At which biaxial strain in the (001) plane does the band gap of GaCuS2 (I-42d) reach 1.80 eV, within 0.01 eV? Calculations with evGW0@PBEsol in VASP 6.6.1 answer this. Before these calculations, each structure was relaxed with HSE06. The available settings are -1.5, -0.75, 0, +0.75 and +1.5 %. Runs at other settings are not possible.

At 0 %, the first calculation gives 1.88 eV. This is too high, and one run does not show which way to go, so a second run is made at +0.75 %. It gives 1.85 eV. A straight line through the last two runs reaches the target at about +2.00 %. The nearest available setting, +1.5 %, gives 1.80 eV. With this result inside the tolerance, the search for 1.80 eV is complete.